The search covers 10 crystals of space group P-3m1 for an effective hole mass of 0.95 mₑ ± 0.04 mₑ. Each candidate is calculated separately with r2SCAN in the unnamed plane-wave code.

Earlier calculations provide the following band gaps for the candidates.

| candidate | band gap (eV) |
|---|---|
| LaYAl2O6 | 4.155 |
| Hf2GeO6 | 2.784 |
| AlGaAg2O4 | 1.307 |
| Li2ScAlO4 | 4.144 |
| Mg2PbSe2S | 1.390 |
| K3I2Cl | 4.456 |
| GaInN2 | 0.795 |
| CaCu2Te2 | 1.298 |
| V2In4O7 | 0.538 |
| InAlN2 | 1.512 |

The choice is guided by earlier results for crystals of space group P-3m1: where the band gap is larger, the effective hole mass is mostly larger as well.

The first candidate is Li2ScAlO4, with an effective hole mass of 1.11 mₑ.

The result is above target. Next is Hf2GeO6, with a smaller band gap of 2.784 eV, giving 1.03 mₑ.

Linear estimate: band gap near 1.424 eV. The nearest remaining candidate, Mg2PbSe2S at 1.390 eV, gives 0.39 mₑ.

To raise the value, InAlN2 (band gap 1.512 eV, so larger) is tried: 0.96 mₑ.

The result lies within the tolerance, so the search stops at this crystal.